Finding one of the crystals with the Heusler structure with the wanted transverse speed of sound

We have been working through 12 crystals with the Heusler structure to find one with a transverse speed of sound of 2.642 km/s, within 0.080 km/s, by calculating the transverse speed of sound of each candidate in turn with MACE-MPA-0 in MACE 0.3.16. Previous calculations provide the volume per atom for all candidates, which are summarised in the table that follows.

```
candidate  volume per atom (Å³)
Li2LaIn                    22.2
VMn2Tl                     15.3
RuWGe2                     14.7
Al2NiRu                    12.8
MnMo2Si                    13.4
NbWMo2                     16.4
CsNa2Bi                    35.4
LiRu2W                     13.8
Ac2ZnSn                    32.6
BeFeCo2                    10.4
MgNi2Sn                    14.6
ZrCo2Sn                    15.4
```

For crystals with the Heusler structure, previous results indicate that the transverse speed of sound tends to be lower where the volume per atom is larger, and the choice of the next candidate followed this trend.

1. A first calculation, for Al2NiRu, yielded a transverse speed of sound of 3.609 km/s.
2. This is too high, so we turned next to a crystal with a larger volume per atom, namely Li2LaIn, whose volume per atom is 22.2 Å³. It gave 2.706 km/s.

The search therefore stopped with this crystal as the one being looked for.